Target: a density of 5.346 g/cm³ for Li2LaIn (Heusler), within 0.010 g/cm³. Variable: pressure. Method: PBEsol in Quantum ESPRESSO. Runs are available only at 0, 0.5, 1 and 2 GPa.

The search begins at 0 GPa, with a result of 5.113 g/cm³. The last result was too low. Given that pressure raises the density, 1 GPa is chosen next. It yields 5.229 g/cm³. A straight line through the last two runs reaches the target at about 2.01 GPa. The nearest available setting, 2 GPa, gives 5.339 g/cm³. This is within tolerance. The search ends.